We want to find the strain along [001] under uniaxial stress at which YN (rock salt) has a volume per atom of 14.46 Å³, to within 0.01 Å³, using HSE06 in the unnamed plane-wave code. The settings open to us are -1, 0, +1 and +2 %, and no runs are possible in between.

The search begins at 0 %, where the value is 14.54 Å³. Our current value is too high. Physics points the way here: stretching a crystal usually gives it more volume. Following that, we moved to -1 % and obtained 14.46 Å³. With that, the result sits within the tolerance of the target, and the search closes after two runs.